Screening films that contain copper for a target maximum atomic spin moment

The search looked for a maximum atomic spin moment of 1.62 μB, within 0.04 μB, among 8 films that contain copper. Each candidate was calculated in turn in GPAW 26.7.0 with local orbitals at the PBE level.

Values of density of states near the Fermi level from earlier calculations were available for all candidates and are given below.

| candidate | crystal structure | film | DOS within 0.2 eV of the Fermi level (states/eV per atom) |
|---|---|---|---|
| CoCu2(001) | I4/mmm | 5.6 Å | 0.908 |
| CoCu3(110) | Fm-3m | 4.1 Å | 1.099 |
| MgTiCu2(110) | P4/mmm | 4.4 Å | 0.820 |
| Fe2CuAuP2(001) | – | 8 Å, P at the surface | 1.136 |
| Fe2CuAuSb2(001) | – | 8 Å, Sb at the surface | 1.080 |
| Co3Cu(111) | Cu3Au type | 4.1 Å | 0.949 |
| Fe2CuAuBi2(001) | – | 8 Å, Bi at the surface | 1.090 |
| CoCu(100) | C2/m | 12.3 Å | 0.878 |

For films that contain copper, earlier results indicated that the maximum atomic spin moment was mostly larger where the density of states near the Fermi level was higher. This rule guided the search.

The first candidate was Fe2CuAuBi2(001), whose maximum atomic spin moment came out as 2.64 μB.

The value lay above the target, so Co3Cu(111), with a lower density of states near the Fermi level (0.949 states/eV per atom), followed. It gave 1.83 μB.

The straight line through the last two points reached the target at a density of states near the Fermi level near 0.912 states/eV per atom. The next candidate was therefore CoCu2(001), whose density of states near the Fermi level is 0.908 states/eV per atom. It gave 1.60 μB.

The crystal therefore met the requirement, and the search stopped here.